This search concerns Se (R-3m): which pressure brings its lattice parameter c to 14.76 Å, within 0.05 Å? Each run is a calculation with rev-vdW-DF2 in VASP. Runs may be made at 0, 2, 4 and 8 GPa. No other settings are possible.

Starting at 0 GPa, the result is 15.36 Å. It is known that pressure usually shortens the lattice parameters. With the current value too high, this points to 2 GPa as the next setting, which gives 14.94 Å. The last step went the right way but not far enough, so the next run is at 4 GPa. It gives 14.74 Å. This value meets the tolerance, and no further runs are needed.